The question here is which of 12 crystals that contain niobium has a mean nearest-neighbour distance of 2.1284 Å, within 0.0200 Å. We calculate the mean nearest-neighbour distance one candidate at a time, with PBEsol in VASP 6.6.1.

The table below lists the mean atomic mass of each candidate, which is already known.

```
candidate	mean atomic mass (u)
RbNbBr3 (P6_3/mmc)	83.62
ZrHf2NbO8 (P-42m)	55.76
CaNbNO2 (P4mm)	35.80
Nb4CrN5 (P-6m2)	49.37
TaNbCN (P-6m2)	74.97
Ba3Nb2PbO9 (P6_3/mmc)	63.27
TiNbV2O8 (Pm)	30.89
Zr2NbGeO8 (P-4m2)	39.66
Nb2AlC (P6_3/mmc)	56.20
TaNbS5 (Pmm2)	62.02
Sr2TiNbO6 (Fm-3m)	41.20
Nb2PdPtSi2 (Pmn2_1)	90.58
```

Earlier results for crystals that contain niobium show that those with a higher mean atomic mass mostly have a larger mean nearest-neighbour distance. This guides which candidate to try next.

1. First up is Nb4CrN5. The calculation gives a mean nearest-neighbour distance of 2.1670 Å.
2. The result is above the target. Next is Sr2TiNbO6, whose mean atomic mass is lower at 41.20 u, and it comes out at 2.1351 Å.

The result lies within the tolerance, which makes this crystal the answer.